This section seeks the biaxial strain in its plane that brings the maximum zone-centre phonon frequency without LO shift of BiSBr (single layer) to 235.89 cm⁻¹, within 0.60 cm⁻¹. The calculations are done with PET-OMat-S in UPET 0.3.1. Only the settings -1.5, -0.75, 0, +0.75 and +1.5 % were available for the runs.

First, -1.5 % is tried, giving 244.40 cm⁻¹. A value that is too high at an end of the range leaves just one direction to go. So the search moves to 0 %. This run gives 238.73 cm⁻¹.

From a straight line through the last two points, about +0.75 % should reach the target. Running at the nearest setting, +0.75 %, gives 235.94 cm⁻¹. Since this result is close enough to the target of 235.89 cm⁻¹, the search ends.